The aim here is to find the strain along [100] under uniaxial stress at which ZrI4 (P2/c) attains a volume per atom of 39.497 Å³, to within 0.040 Å³. The volume per atom is computed with PBE+D3(BJ) in GPAW. It should be kept in mind that the calculations were restricted to -2.4, -1.2, 0, +1.2 and +2.4 %.

We begin at 0 %, where the calculation yields 39.732 Å³.

The current value is too high, and the physics offers a clear guide here: stretching a crystal usually gives it more volume. Following this, the search turns to -1.2 %, where the value is 39.521 Å³. The value falls within the tolerance, and the search stops here, having used two runs.